**Adjusting the biaxial strain in the (10-10) plane to obtain a given volume per atom in LuCuSn (P6_3mc)**

The aim here is to find the biaxial strain in the (10-10) plane that gives LuCuSn (P6_3mc) a volume per atom of 20.096 Å³ within 0.040 Å³. All calculations were done with r2SCAN in GPAW. Only -1.6, -0.8, 0, +0.8 and +1.6 % can be used as settings.

Starting at +1.6 %, I obtain 20.880 Å³. I found the value to be too high. As stretching a crystal usually gives it more volume, the next setting to try was 0 %, and it gave 20.430 Å³.

The change was in the right direction but too small. Going further, to −1.6 %, gives 19.992 Å³. With the target between the values at −1.6 % and 0 %, I chose −0.8 %, which lies between these settings, and obtained 20.210 Å³. The search ends without a setting inside the tolerance. Settings −1.6 % and −0.8 % are neighbours and bracket the target of 20.096 Å³, yet both miss it. I report −1.6 % as the closest, giving 19.992 Å³, and a linear interpolation between −1.6 % and −0.8 % places the target at roughly −1.22 %.